The mean nearest-neighbour distance of Ti3VSi2Ge2 (Pm) is to be brought to 2.4980 Å (tolerance 0.0010 Å) by varying the biaxial strain in the (010) plane. Each run uses PBEsol in VASP 6.6.1. Runs can be set up at -2.4, -1.2, 0, +1.2 and +2.4 %. Intermediate settings are not possible.

Initial setting 0 %. Result: 2.4861 Å. So far the value is too low. The next run uses +1.2 %, chosen because stretching a crystal usually moves its atoms apart. It gives 2.4944 Å. The step was in the right direction but fell short. At +2.4 % the result is 2.4974 Å. That meets the target 2.4980 Å within tolerance. Search stopped after three runs.